## Lattice parameter c of Sn (I4_1/amd) tuned by pressure

The question was at which pressure the lattice parameter c of Sn (I4_1/amd) came to 3.1171 Å, within 0.0030 Å. This was answered by PET-OMat-S calculations in UPET 0.3.1. The runs were limited to 0, 1, 2 and 3 GPa. No other settings were possible.

The series began at 0 GPa, with a result of 3.1852 Å. Result too high. Because pressure usually shortens the lattice parameters, the search moved to 2 GPa, which returned 3.1365 Å. The last two results, joined by a straight line, put the target near 2.8 GPa. The next run was at 3 GPa, the closest available, and gave 3.1173 Å. The result lay within the tolerance, so the search stopped there.